This part of the data set asks at which share of Ba replaced by Ca the density of Ba2PdO3 (Immm) reaches 5.89 g/cm³, within 0.09 g/cm³. The answer comes from calculations with r2SCAN in VASP. Calculations exist at 0, 25, 50, 75 and 100 %. Settings in between were not run.

The first setting tried is 0 %, and the result is 6.78 g/cm³. The first run used a setting at one end of the available range, and its value came out too high. Only settings on one side of it remain, so the next run uses 50 %. It gives 5.92 g/cm³. Since this falls within the tolerance, the search is complete.